I search 15 films with (110) faces that contain nickel for a maximum atomic spin moment of 3.417 μB ± 0.100 μB, calculating one candidate after another with LDA in FLEUR. I used structures that had already been relaxed with PBEsol.

The table below lists the density of states near the Fermi level of every candidate, taken from earlier calculations.

| candidate | crystal structure | film | DOS within 0.2 eV of the Fermi level (states/eV per atom) |
|---|---|---|---|
| Fe5Ni2(110) | – | 14 Å, Ni at the surface | 1.111 |
| Ni2AuPt(110) | – | 8 Å, Au at the surface | 1.579 |
| Ni4PdPt(110) | – | 8 Å, Pd at the surface | 1.783 |
| MnFe2Ni2(110) | – | 8 Å, Mn at the surface | 1.417 |
| Ni2CuPt(110) | – | 8 Å, Cu at the surface | 1.592 |
| CoNiPt2(110) | – | 8 Å, Ni at the surface | 1.438 |
| Fe3Ni2(110) | – | 8 Å, Fe at the surface | 1.207 |
| Co3Ni2Ru(110) | Pmmm | 8.1 Å | 1.555 |
| NiAu2(110) | – | 9 Å, Ni at the surface | 1.215 |
| Ni4AuPt(110) | – | 8 Å, Au at the surface | 1.691 |
| CoNiCu2(110) | Pmmm | 8.1 Å | 1.204 |
| MnAlNi2(110) | – | 8 Å, Mn at the surface | 0.650 |
| Fe2CoNi(110) | P4/mmm | 8.1 Å | 0.942 |
| Ni(110) | fcc | 7.3 Å | 1.865 |
| VNi2RuSi4(110) | – | 8 Å, V at the surface | 0.594 |

Earlier results for films with (110) faces that contain nickel show that those with a higher density of states near the Fermi level mostly have a smaller maximum atomic spin moment. I use this to guide the choice. The search begins with Ni2AuPt(110), with a maximum atomic spin moment of 0.623 μB. Below the target, so the next candidate should have a lower density of states near the Fermi level. MnAlNi2(110), at 0.650 states/eV per atom, gives 3.415 μB. This crystal meets the target, which ends the search after two runs.